## Matching a target longitudinal speed of sound among crystals of space group Cmmm

Among 11 crystals of space group Cmmm, we look for one with a longitudinal speed of sound of 6.69 km/s, within 0.10 km/s, calculating each candidate separately with PBE in CP2K. Below, the mean nearest-neighbour distance of each candidate is given as found in earlier calculations.

| candidate | mean nearest-neighbour distance (Å) |
|---|---|
| HfSnO4 | 2.09 |
| ZrHfO4 | 2.09 |
| LuTaO4 | 2.02 |
| HfGeO4 | 1.96 |
| BaCa2Ti3O9 | 2.11 |
| Cd2SnF6 | 2.42 |
| YTaO4 | 2.03 |
| SnSiO4 | 1.86 |
| HfSiO4 | 1.86 |
| Hf2AlGa | 2.96 |
| TiSiO4 | 1.84 |

Earlier results for crystals of space group Cmmm show that those with a larger mean nearest-neighbour distance mostly have a lower longitudinal speed of sound. This guides the choice of candidates. We start with Cd2SnF6, which gives 4.43 km/s. Too low. A smaller mean nearest-neighbour distance should help, so HfGeO4 (1.96 Å) comes next and yields 6.74 km/s. This crystal meets the target within the tolerance, which ends the search after two runs.